Thickness of a film with (11-20) faces as a means of setting the electron affinity of AlInSbAs (P3m1)

We determine the thickness of a film with (11-20) faces at which the electron affinity of AlInSbAs (P3m1) reaches 3.810 eV to within 0.030 eV, using r2SCAN calculations performed with the unnamed code. The set of settings at which runs were possible comprises 4.3, 8.6, 13 and 17.3 Å and no others.

The search starts at 13 Å and returns 4.030 eV.

The value lies above the target. To establish the direction of change, a second run at 17.3 Å is made, giving 4.156 eV.

Reversing direction after the unfavourable step, we perform a run at 8.6 Å, which gives 3.808 eV.

The result agrees with the target of 3.810 eV within the tolerance, which concludes the search.